Calculations with PBE, carried out in GPAW 26.7.0, were used to determine the biaxial strain in the (001) plane at which the mean nearest-neighbour distance of Al2Pt (antifluorite) equals 2.584 Å within 0.001 Å. Results exist for the settings -2, -1, 0, +1 and +2 % only. Intermediate settings were not computed.

At −2 %, the initial calculation yields 2.567 Å.

As stretching a crystal usually moves its atoms apart, and the value obtained so far was too low, the search continued with 0 %. The result was 2.578 Å.

On a straight line through the last two results, the target lies at approximately +1.1 %. At +1 %, the closest available setting, the value is 2.584 Å.

With this result the target of 2.584 Å is met within the tolerance, and the search ends.